Which of 10 films with (10-10) faces has a surface energy of 1.86 J/m², within 0.07 J/m²? We calculate the surface energy one candidate at a time with PET-MAD-S 1.6 in UPET 0.3.1.

We start from the mean nearest-neighbour distance of each candidate, which earlier calculations provide. These values appear in the table below.

| candidate | crystal structure | film | mean nearest-neighbour distance (Å) |
|---|---|---|---|
| NbW2(10-10) | CdI2 type | 7.8 Å | 2.592 |
| ZrHf(10-10) | R-3m | 5.5 Å | 2.958 |
| Ti2CN(10-10) | P-3m1 | 7.8 Å | 2.078 |
| TiPdGe(10-10) | P-62m | 3.8 Å | 2.552 |
| CuAuSn2(10-10) | P-3m1 | 14.9 Å | 2.657 |
| ZrTaB2(10-10) | R-3m | 5.8 Å | 2.114 |
| YRe2(10-10) | P6_3/mmc | 14.1 Å | 2.754 |
| ScAgGe(10-10) | P-62m | 15.7 Å | 2.691 |
| HfAl2(10-10) | P6_3/mmc | 13.5 Å | 2.725 |
| Ag(10-10) | hcp | 7.5 Å | 2.852 |

Earlier results for films with (10-10) faces suggest a rule of thumb. If the mean nearest-neighbour distance is larger, the surface energy is mostly lower, and this steers the search.

For CuAuSn2(10-10), the first candidate, we get 0.79 J/m². The result is too low. Next comes ZrTaB2(10-10), whose mean nearest-neighbour distance is smaller at 2.114 Å, and it yields 2.60 J/m². Too high, so we pick TiPdGe(10-10), with a larger mean nearest-neighbour distance of 2.552 Å, and get 1.82 J/m². This crystal meets the target of 1.86 J/m², so the search ends after three runs.